We determine the biaxial strain in the (100) plane at which MgZn3O4 (I-42m) has a mean nearest-neighbour distance of 1.996 Å. The tolerance is 0.001 Å. Calculations use PBE as implemented in the unnamed code. Calculations are available only at -3, -1.5, 0, +1.5 and +3 %.

The initial setting is 0 %. It yields 1.991 Å. The current result is too low. It is known that stretching a crystal usually moves its atoms apart. This points to +1.5 %, which yields 1.997 Å. It matches 1.996 Å within the tolerance. The search ends after two runs.